### NiPt3Si2Ge2 (Pm): volume per atom controlled by strain along [001] under uniaxial stress

At what strain along [001] under uniaxial stress does NiPt3Si2Ge2 (Pm) have a volume per atom of 14.913 Å³, within 0.010 Å³? Calculations with PBEsol in GPAW answer this. Of all possible settings, only -2.4, -1.2, 0, +1.2 and +2.4 % are covered by calculations.

The first run, at 0 %, gives 14.857 Å³. It is known that stretching a crystal usually gives it more volume. With the current value too low, the next run uses +2.4 % and yields 14.977 Å³. A straight line through the last two runs reaches the target at about +1.1 %. The nearest available setting is +1.2 %, which gives 14.916 Å³. With that, the result lies within the tolerance, and the search stops after three runs.